### Search over pressure for the wanted volume per atom of NaAuRe2O8 (I-4)

The question for NaAuRe2O8 (I-4) is at which pressure its volume per atom reaches 12.288 Å³, within 0.070 Å³. We are answering it with PET-OMAD-S calculations in UPET. Only 0, 1.5, 3, 4.5 and 6 GPa are open to us as settings for the runs.

First up is the run at 0 GPa, which gives 13.727 Å³. So far the result is too high. Since pressure lowers the volume per atom, we moved to 1.5 GPa next, and that gave 13.230 Å³. A linear estimate from the last two runs points to about 4.3 GPa. The nearest available setting is 4.5 GPa, and it gives 12.543 Å³. Following a straight line through the last two runs, the target should be near 5.6 GPa. At 6 GPa, the nearest setting available, we get 12.284 Å³. This is close enough to the target of 12.288 Å³, and we stop after four runs.